# Searching films that contain zinc for a chosen ionisation energy

The goal is a crystal with an ionisation energy of 5.937 eV, within 0.020 eV, from a pool of 8 films that contain zinc. Calculations with r2SCAN, run in GPAW 26.7.0, check the candidates one by one.

Earlier calculations give the mean nearest-neighbour distance of each candidate, as listed below.

```
candidate          crystal structure   film  mean nearest-neighbour distance (Å)
ZnS(110)                 zinc blende  7.6 Å                                2.269
Zn2TeSe(11-20)                  P3m1  8.4 Å                                2.448
ZnO(110)                 zinc blende  9.7 Å                                1.919
ZnCd2TeSe2(11-20)               P3m1  8.8 Å                                2.538
ZnSiAsP(010)                      Cc  7.7 Å                                2.297
ZnCdTe2(11-20)                  P3m1  4.4 Å                                2.613
CaZnF4(001)                   I4_1/a  8.2 Å                                1.971
ZnSe(10-10)                 wurtzite  6.9 Å                                2.370
```

A pattern from earlier results for films that contain zinc helps here: those whose mean nearest-neighbour distance is larger mostly have an ionisation energy that is lower.

1. The first candidate is ZnCd2TeSe2(11-20), with an ionisation energy of 5.802 eV.
2. The value is below the target, so the next choice is Zn2TeSe(11-20), with a smaller mean nearest-neighbour distance of 2.448 Å, and it gives 5.776 eV.
3. Here the rule of thumb fails: Zn2TeSe(11-20) takes the result away from the target. Clearly the mean nearest-neighbour distance is not the whole story, and the search goes on. Since the result is too low, the search turns to ZnSe(10-10), whose mean nearest-neighbour distance is smaller at 2.370 Å. Its result is 5.929 eV.

That is close enough to the target to end the search, after three runs, with this crystal.